This search covers 15 crystals of space group Cmmm that contain nitrogen. The target is a Young's modulus of 266.40 GPa, within 6.00 GPa. PET-OMat-S calculations in UPET 0.3.1 are run for one candidate at a time. The formation energy of each candidate is known from earlier calculations. The values are listed below.

| candidate | formation energy (eV/atom) |
|---|---|
| Hf3MoN4 | -1.44 |
| YInN2 | -0.76 |
| HfTi2CrN4 | -1.43 |
| Y3HfN4 | -1.83 |
| YSc2InN4 | -1.31 |
| TaNb3N4 | -0.91 |
| Mn2Fe2N | -0.10 |
| Zr2HfN3 | -1.81 |
| Sc3AlN4 | -1.71 |
| Zr3MoN4 | -1.41 |
| Ti3MoN4 | -1.39 |
| ScZr2InN4 | -1.25 |
| Sc3GaN4 | -1.45 |
| Zr3VN4 | -1.56 |
| YSc3InN5 | -1.42 |

Within crystals of space group Cmmm that contain nitrogen, the formation energies and Young's moduli from earlier results mostly move in opposite directions. A higher formation energy thus points to a lower Young's modulus. This guides which candidate is tried next.

The first candidate is Y3HfN4. Its Young's modulus comes out as 321.67 GPa. The target is lower than this result. A candidate with a higher formation energy is therefore chosen. Zr3MoN4, at -1.41 eV/atom, gives 294.81 GPa. The target is estimated at a formation energy of about -0.97 eV/atom by a straight line through the last two points, and TaNb3N4, with -0.91 eV/atom, is the closest remaining choice. It gives 166.60 GPa. From a linear estimate through the last two points, the target lies at a formation energy of about -1.30 eV/atom. YSc2InN4, at -1.31 eV/atom, comes closest and returns 266.42 GPa. This crystal fulfils the target of 266.40 GPa. The search is complete.